## A crystal with the wanted effective hole mass among crystals that contain nitrogen

You want to know which of 10 crystals that contain nitrogen comes to an effective hole mass of 0.44 mₑ, give or take 0.04 mₑ. I work through them one at a time with BLYP in SIESTA. These values use structures that I first relax with PBE.

We already have the minimum direct gap for every candidate from earlier calculations. They are:

<table>
<tr><th>candidate</th><th>minimum direct gap (eV)</th></tr>
<tr><td>Al4P3N (R3m)</td><td>0.5</td></tr>
<tr><td>ScGaIn3N5 (R3m)</td><td>0.5</td></tr>
<tr><td>Zr3Ge3N8 (R3)</td><td>1.3</td></tr>
<tr><td>B4P3N (R3m)</td><td>1.2</td></tr>
<tr><td>ScInN2 (P3m1)</td><td>1.3</td></tr>
<tr><td>Si3N4 (P31c)</td><td>4.9</td></tr>
<tr><td>Zr3Si3N8 (R3)</td><td>2.5</td></tr>
<tr><td>AlGaIn2N4 (Cm)</td><td>0.9</td></tr>
<tr><td>YGaIn3N5 (R3m)</td><td>0.3</td></tr>
<tr><td>ScIn2BN4 (Pm)</td><td>1.1</td></tr>
</table>

I let earlier results for crystals that contain nitrogen guide the choice. In those, the effective hole mass is mostly larger where the minimum direct gap is larger. For ScInN2, the first candidate, the effective hole mass comes out at 0.51 mₑ. The value is too high. Next is ScIn2BN4, with a smaller minimum direct gap of 1.1 eV, and it gives 0.82 mₑ. The result for ScIn2BN4 moves away from the target, against the rule of thumb, so the minimum direct gap is not all that counts. Since the result lies above the target, I pick YGaIn3N5, whose minimum direct gap is smaller at 0.3 eV. It gives 0.42 mₑ. It falls within the tolerance, so this crystal is the one, found after three runs.